We sought the biaxial strain in the (001) plane at which the minimum direct gap of SrTaNO2 (I4/mcm) reaches 0.627 eV, within 0.030 eV, using PBEsol calculations in GPAW. Only the settings -2.4, -1.2, 0, +1.2 and +2.4 % are accessible in the present set of runs.

We started at 0 %, which gives 0.783 eV. The value exceeds the target, and with a single run the direction is unknown. At −2.4 %, a second calculation gives 1.094 eV. A straight line through the last two runs reaches the target at about +1.2 %. The nearest available setting, +1.2 %, gives 0.648 eV. No further settings were tried, as this value falls within the tolerance. The search thus required three runs.